One at a time, 8 crystals of the Cu3Au type are calculated with MACE-MPA-0 in MACE until one gives a maximum zone-centre phonon frequency without LO shift of 99.5 cm⁻¹ within 5.0 cm⁻¹.

Known values of mean atomic mass for all candidates are given in the following table.

| candidate | mean atomic mass (u) |
|---|---|
| Ti3Au | 85.1 |
| ZrAl3 | 43.0 |
| Ni3Ge | 62.2 |
| ZrIr3 | 167.0 |
| Cu3Au | 96.9 |
| LaPb3 | 190.1 |
| Cu3Pt | 96.4 |
| TiAg3 | 92.9 |

Among crystals of the Cu3Au type, a higher mean atomic mass has mostly gone with a lower maximum zone-centre phonon frequency without LO shift in earlier results. The choice of candidates follows this trend. The calculation for Cu3Pt comes first and returns 214.3 cm⁻¹. Next is LaPb3, whose mean atomic mass of 190.1 u is higher. Its result is 102.5 cm⁻¹. With this, the crystal sought is found after two runs.